For CaS (rock salt), a Young's modulus of 87.1 GPa is wanted, with a tolerance of 2.0 GPa. The share of Ca replaced by Ba is changed from run to run, and the Young's modulus is calculated each time with PBEsol in VASP. Runs are restricted to a fixed set of settings, namely 0, 25, 50, 75 and 100 %.

A value of 70.6 GPa is found in the first run, which is made at 75 %. Since the value is too low and the right direction is not yet known, a second run is made at 50 %. This gives 77.0 GPa.

A linear estimate from the last two runs puts the target at about 11 %. Since the nearest setting that can be used is 0 %, the next run is made there. It gives 102.4 GPa. By a linear estimate through the last two points, about 30 % would be needed. The run is therefore made at 25 %, the nearest available setting, and gives 86.7 GPa. The difference from the target, 87.1 GPa, is now within the tolerance, so the search can be ended.